### Search among crystals of space group Imma that contain fluorine for a wanted volume per atom

Among 11 crystals of space group Imma that contain fluorine, one with a volume per atom of 16.6 Å³ to within 0.1 Å³ was sought. Candidates were calculated one at a time with PBE+U in VASP 6.6.1.

Already available for all candidates is the mean atomic mass, as listed here.

| candidate | mean atomic mass (u) |
|---|---|
| KVNiF6 | 29 |
| K2GaNiF7 | 31 |
| KFeRuF6 | 34 |
| K2MnNiF7 | 30 |
| KFeNiF5 | 31 |
| CaLiFe2F7 | 27 |
| RbGaNiF6 | 36 |
| RbHoFeF6 | 47 |
| KFePdF5 | 37 |
| Na2VZnF7 | 27 |
| KFePtF5 | 48 |

For crystals of space group Imma that contain fluorine, earlier results indicate that the volume per atom is mostly larger where the mean atomic mass is higher. This relation was used to choose candidates. To begin, K2MnNiF7 is taken, giving a volume per atom of 14.9 Å³. Since the value is below the target, the next choice is KFePdF5, whose mean atomic mass is higher at 37 u. The result is 16.0 Å³. Below target. Next is RbHoFeF6, chosen for its higher mean atomic mass (47 u), with the result 19.7 Å³. At the end of the search, no candidate matched. The results so far, combined with the rule that guided the selection, narrow the expected mean atomic mass to values between 37 u and 47 u. No candidate left untried falls within these bounds. The closest result, 16.0 Å³, was obtained for KFePdF5 over three runs in total.